### A screen of films with (010) faces by ionisation energy

Which of 10 films with (010) faces has an ionisation energy of 7.74 eV, within 0.10 eV? This is answered by calculating the ionisation energy of one candidate at a time, with PBE in Quantum ESPRESSO. For each candidate, the mean nearest-neighbour distance is already known from previous calculations. These values are listed below.

```
candidate       crystal structure    film  mean nearest-neighbour distance (Å)
Sc2Se3(010)                  Pnma   7.6 Å                                2.637
LuTaO4(010)                  C2/c  10.9 Å                                1.930
LiBC5(010)                   Amm2  11.5 Å                                1.528
BiSb(010)                  P2_1/m  11.2 Å                                2.914
Al3As2P(010)                 Imm2   6.0 Å                                2.416
SiGeO4(010)                  Cmmm  12.4 Å                                1.811
TiO2(010)                    Pbca   9.3 Å                                1.848
Sn2Pb3S5(010)                C2/m   4.2 Å                                2.672
HfO2(010)                  Pca2_1  15.1 Å                                2.063
Sc4AlInN6(010)               Cmmm   6.7 Å                                2.134
```

Within films with (010) faces, previous results show an opposite trend between the two properties: as the mean nearest-neighbour distance increases, the ionisation energy mostly decreases. The next candidate is chosen with this in mind.

The first candidate is LuTaO4(010), and its ionisation energy comes out as 7.17 eV. Too low, so the next choice is SiGeO4(010), whose mean nearest-neighbour distance is smaller (1.811 Å). The result is 7.79 eV. This crystal fits the search, and no further candidates are needed.